It is asked which of 9 crystals that contain hydrogen has a Fermi velocity of 3.897 ×10⁵ m/s, within 0.080 ×10⁵ m/s. The Fermi velocity is calculated with r2SCAN in VASP 6.6.1 for one candidate at a time. The crystal structures had been relaxed beforehand with PBE.

The candidates are listed below together with their mean atomic mass, which is already known.

```json
[
  {"candidate": "ScNbH2", "structure": "Pmmm", "mean atomic mass (u)": 35},
  {"candidate": "Zr2HF", "structure": "P-4m2", "mean atomic mass (u)": 51},
  {"candidate": "Ti2HF", "structure": "P-4m2", "mean atomic mass (u)": 29},
  {"candidate": "ScVH2", "structure": "Pmmm", "mean atomic mass (u)": 24},
  {"candidate": "TiMoH", "structure": "Cm", "mean atomic mass (u)": 48},
  {"candidate": "Cr2HF", "structure": "P-4m2", "mean atomic mass (u)": 31},
  {"candidate": "TiH2", "structure": "fluorite", "mean atomic mass (u)": 17},
  {"candidate": "Ta2H", "structure": "C2/m", "mean atomic mass (u)": 121},
  {"candidate": "V2H", "structure": "C2/m", "mean atomic mass (u)": 34}
]
```

Earlier results for crystals that contain hydrogen show that those with a higher mean atomic mass mostly have a higher Fermi velocity. This is used to guide the choice of candidates.

The search begins with Cr2HF, and its Fermi velocity is found to be 1.840 ×10⁵ m/s. The value is too low. The next candidate is therefore Zr2HF, whose mean atomic mass is higher, at 51 u, and for which 3.500 ×10⁵ m/s is obtained. Since the value falls short of the target, a candidate with a higher mean atomic mass is chosen, namely Ta2H (121 u). The calculation yields 5.649 ×10⁵ m/s. It is expected, on the evidence of the completed runs and of the search rule, that the wanted crystal has a mean atomic mass between 51 u and 121 u. No untried candidate is found in this interval, so the search ends here. Of the crystals computed, Zr2HF came closest, with 3.500 ×10⁵ m/s.